Tuning the volume per atom of W3MoO12 (Pmm2) by biaxial strain in the (001) plane

Aim: to find the biaxial strain in the (001) plane at which the volume per atom of W3MoO12 (Pmm2) reaches 13.703 Å³, within 0.010 Å³. Method: WC calculations in SIESTA 5.4.2. The available settings are limited to -2.4, -1.6, -0.8 and 0 %, and each run uses one of these.

An initial run at 0 % returns 13.915 Å³.

At this stage the result is too high, and stretching a crystal usually gives it more volume. Setting -1.6 % is therefore run next. It gives 13.698 Å³.

This meets the target of 13.703 Å³ within the tolerance, and the search stops here.